Screening crystals of space group C2/m that contain antimony by formation energy

Among 11 crystals of space group C2/m that contain antimony, I looked for one with a formation energy of -0.326 eV/atom, within 0.070 eV/atom. I calculated the formation energy with PBE in VASP, one candidate at a time.

The table below gives the known mean atomic mass of every candidate.

| candidate | mean atomic mass (u) |
|---|---|
| CoNiSb6 | 106.0 |
| Bi3Sb4Cl3 | 122.0 |
| Y4SbClO4 | 57.7 |
| BaZrSb6 | 119.9 |
| Bi3Sb4I3 | 149.5 |
| CuSbS2 | 62.4 |
| Bi3Sb4Br3 | 135.4 |
| FePdSb6 | 111.6 |
| MnSnSb2O8 | 45.4 |
| MgBiSbSe4 | 95.8 |
| Li2Mn3SbO8 | 30.6 |

For crystals of space group C2/m that contain antimony, the earlier data suggest a pattern: the mean atomic mass and the formation energy mostly rise together. So when I needed a higher formation energy, I looked at candidates with a higher mean atomic mass.

I started with Bi3Sb4Br3, whose formation energy came out as -0.112 eV/atom.

Too high. I picked BaZrSb6 next, with a lower mean atomic mass of 119.9 u, and obtained -0.339 eV/atom.

With this result within the tolerance, the search is over after two runs, and this is the crystal I was after.